## Finding a crystal with a set in-plane Young's modulus among single layers that contain selenium

Among 14 single layers that contain selenium, which reaches an in-plane Young's modulus of 51.9 N/m to within 4.0 N/m? SIESTA calculations with LDA, one candidate at a time, will tell.

For every candidate, the mean nearest-neighbour distance is already available from previous calculations and is listed below.

\begin{tabular}{lr}
\hline
candidate & mean nearest-neighbour distance (Å) \\
\hline
ZrSeS & 2.597 \\
MoSe2 & 2.527 \\
MoSeS & 2.437 \\
HgSnSe2 & 2.677 \\
Sc2TeSe2 & 2.659 \\
GaInSe2 & 2.545 \\
GaSe & 2.439 \\
GeSnSe2S2 & 2.516 \\
NbSeS & 2.497 \\
InSe & 2.636 \\
GeSe2 & 2.568 \\
MoTeSe & 2.592 \\
Tl2Se & 2.975 \\
HfSeS & 2.555 \\
\hline
\end{tabular}

Guide for the choice: in earlier results for single layers that contain selenium, the in-plane Young's modulus was mostly lower where the mean nearest-neighbour distance was larger.

1. Tl2Se comes first and gives 11.2 N/m.
2. Too low, so next comes a crystal with a smaller mean nearest-neighbour distance: HgSnSe2, at 2.677 Å. It gives 24.8 N/m.
3. Since that is too low, GeSe2, with a smaller mean nearest-neighbour distance of 2.568 Å, is next. Result: 51.8 N/m.

This is the crystal that was looked for. Total: three runs.